# Mean nearest-neighbour distance of LiAg (CsCl type) as a function of share of Li replaced by La

This section searches for the share of Li replaced by La that gives LiAg (CsCl type) a mean nearest-neighbour distance of 3.090 Å, with a tolerance of 0.030 Å. All runs use PBEsol, as implemented in VASP. Calculations are available only at 0, 25, 50, 75 and 100 %.

We start at 25 %, which gives 2.945 Å. The result is too low. With only one point the direction is unknown, so the next run is at 50 %, giving 3.076 Å. With this result inside the tolerance, the search is complete after two runs.